Going through crystals that contain silicon to hit a chosen minimum direct gap

Here we have 9 crystals that contain silicon, and we want the one whose minimum direct gap is 4.976 eV, within 0.090 eV. We'll compute minimum direct gap candidate by candidate with PBE+U in VASP. Before any of this, the crystal structures were relaxed using PBEsol.

We already have the mean atomic mass for every candidate, listed below.

```
candidate  structure  mean atomic mass (u)
TiSi3O8         Cmmm                    22
Sc2Si2O7        C2/m                    23
Lu2Si2O7        C2/m                    47
Y2Si2O7         C2/m                    31
KYSi2O6        I-42m                    28
TiSiSn2O8       P3m1                    37
ZnSiO3           R-3                    28
ZrSi3O8         Cmmm                    25
CdSiH2O4          Pm                    26
```

Here's a helpful pattern: among crystals that contain silicon, the mean atomic mass and the minimum direct gap tend to rise together. A higher mean atomic mass mostly means a larger minimum direct gap.

We start with Sc2Si2O7, and its minimum direct gap comes out at 4.615 eV. Too low. Next is CdSiH2O4, whose mean atomic mass is higher at 26 u, and it gives 2.696 eV. So CdSiH2O4 took us further from the target, even though mean atomic mass said otherwise. Mean atomic mass is only a rough guide, and the search continues. Since the result is below the target, we pick Lu2Si2O7 with its higher mean atomic mass of 47 u. That gives 4.888 eV. That's within the tolerance of the target, so we have found our crystal.